# Screening crystals that contain zirconium for a target density

The aim is to find, among 15 crystals that contain zirconium, one with a density of 4.0 g/cm³, to within 0.2 g/cm³. The density is calculated with MACE-MPA-0 in MACE 0.3.16, one candidate at a time.

Listed below is the mean atomic mass of each candidate, known beforehand.

| candidate | structure | mean atomic mass (u) |
|---|---|---|
| Zr2HfTiSi4 | Pm | 65 |
| ZrTiSi4 | C2/m | 42 |
| ZrSi3GeSnN8 | Pm | 34 |
| ZrGeTe | P4/nmm | 97 |
| CaLu2ZrCu4 | R-3m | 92 |
| ZrHfTi2Si4 | Pm | 60 |
| ZrSiGe | F222 | 64 |
| BaSrZrPbO6 | Pmmm | 62 |
| Zr3Mn3Sn2 | P-6m2 | 84 |
| ZrHf2CN2 | P-3m1 | 81 |
| Rb2ZrCl6 | Fm-3m | 53 |
| ZrSi3Ge2C2 | Cm | 43 |
| ZrTi3O8 | I-42m | 30 |
| MgZr2P3Cl | P4/mmm | 48 |
| ZrSi2GeO8 | R3m | 29 |

Earlier results for crystals that contain zirconium show that those with a higher mean atomic mass mostly have a higher density, which guides the choice. A first calculation, for ZrSi2GeO8, gives 2.2 g/cm³. As the value is below the target, MgZr2P3Cl is chosen next for its higher mean atomic mass of 48 u. It yields 3.9 g/cm³. This crystal is the one sought, and the search ends.